At which biaxial strain in the (001) plane does the in-plane stress of HfO2 (Pca2_1) reach 6.270 GPa, within 0.700 GPa? SevenNet-0 calculations in SevenNet 0.13.0 answer this. The entries for this crystal cover -2, -1, +1 and +2 % and no other settings.

Starting at -2 %, the run gives -9.048 GPa.

The last result is too low. As more stretching needs more tensile stress, the next candidate is +1 %, whose run gives 4.133 GPa.

Since the last step fell short in the right direction, the search moves on to +2 %. The result is 7.439 GPa.

No available setting meets the target. The neighbouring settings +1 % and +2 % bracket 6.270 GPa, yet both results fall outside the tolerance. Setting +2 % comes closest with 7.439 GPa, and linear interpolation places the target near +1.6 %.